# Finding the pressure at which Ca2Ge (P6_3/mmc) reaches a target density

Task: find the pressure that gave Ca2Ge (P6_3/mmc) a density of 3.358 g/cm³, to within 0.030 g/cm³. The calculations were done with PBEsol in GPAW. Calculations were limited to the settings 0, 2, 4 and 8 GPa.

The search started with a run at 0 GPa, which gave 3.285 g/cm³.

The result so far was too low. Since pressure raises the density, the next run used 2 GPa, which gave 3.441 g/cm³. No setting met the target. The results for 0 GPa and 2 GPa, two neighbouring settings, bracketed 3.358 g/cm³, but both lay outside the tolerance. The nearest was 0 GPa at 3.285 g/cm³, and linear interpolation between them put the target at roughly 0.9 GPa.